Among 9 crystals that contain oxygen, one with a longitudinal speed of sound of 3.52 km/s, within 0.09 km/s, is sought. The longitudinal speed of sound is calculated for one candidate at a time at the PBEsol level with CP2K.

The following table lists the candidates together with their volume per atom, taken from earlier calculations.

| candidate | volume per atom (Å³) |
|---|---|
| ZrHfSe2O2 (Pmm2) | 19.6 |
| IrO2 (Pa-3) | 9.6 |
| Cu2O (Pn-3m) | 12.9 |
| AlIn3O6 (R3) | 11.8 |
| HfGeO4 (Amm2) | 23.5 |
| CsNbO3 (P4mm) | 18.0 |
| HfGeO4 (Cmmm) | 11.1 |
| BaMoO3 (cubic perovskite) | 13.2 |
| BaTaNO2 (P4/mmm) | 13.7 |

Earlier results for crystals that contain oxygen show that a larger volume per atom mostly goes with a lower longitudinal speed of sound, and this trend is used to guide the choice of candidates.

The first candidate, Cu2O, yields a longitudinal speed of sound of 4.64 km/s.

A larger volume per atom is sought next because the value is too high, and CsNbO3, with a volume per atom of 18.0 Å³, gives 4.65 km/s.

The result for CsNbO3 moves away from the target, contrary to the rule of thumb, indicating that volume per atom alone does not determine the outcome. The search is continued. As the result is too high, HfGeO4 (Amm2) is calculated next, its volume per atom of 23.5 Å³ being larger. It yields 3.49 km/s.

This result is within the tolerance, so this crystal was identified as the one sought.